**The maximum zone-centre phonon frequency without LO shift of InCuO2 (R-3m) as a function of strain along [0001] under uniaxial stress: search for the target value**

At which strain along [0001] under uniaxial stress does the maximum zone-centre phonon frequency without LO shift of InCuO2 (R-3m) come to 657 cm⁻¹, within 2 cm⁻¹? This is answered by PET-OMat-S+D3(BJ) calculations carried out in UPET. The settings available for runs are limited to -3, -2, -1 and 0 %.

The calculation at 0 % yields 646 cm⁻¹.

With the end of the range already tried and found too low, the remaining settings all lay on one side. Of these, −1 % was chosen next. It gave 658 cm⁻¹.

The target of 657 cm⁻¹ is thus met within the tolerance, and the search is concluded after two runs.